This search goes through 9 crystals that contain titanium to find one with a density of 7.8 g/cm³ within 0.3 g/cm³. The calculations use PBEsol in VASP 6.6.1, one crystal at a time.

The mean atomic mass of each candidate is already known and is listed in the following table.

| candidate | mean atomic mass (u) |
|---|---|
| TiTa2 (P-3m1) | 136.6 |
| Ti3Co2Cu2 (I4/mmm) | 55.5 |
| K2TiCoO4 (Pmm2) | 31.1 |
| TiCo2Pt2Ge (P-6m2) | 104.8 |
| Hf2TiMoO8 (P-4m2) | 52.4 |
| Zr3TiO8 (R-3m) | 37.5 |
| TiTaMo2 (Heusler) | 105.2 |
| HfTiO4 (Pmn2_1) | 48.4 |
| TiV2RuO6 (R3) | 34.7 |

For crystals that contain titanium, previous results indicate that the density is mostly higher where the mean atomic mass is higher. This trend is used to choose candidates.

1. Starting with TiCo2Pt2Ge, we obtain a density of 12.7 g/cm³.
2. Since the value is too high, the next candidate is HfTiO4, with a lower mean atomic mass of 48.4 u. Its result is 4.3 g/cm³.
3. That is below the target, so we choose Ti3Co2Cu2, whose mean atomic mass of 55.5 u is higher. It gives 7.2 g/cm³.

The search ends here without a match. Based on the results so far and the rule that guided the search, the wanted crystal should have a mean atomic mass between 55.5 u and 104.8 u, but none of the untried candidates falls in that range. The closest result came from Ti3Co2Cu2, at 7.2 g/cm³.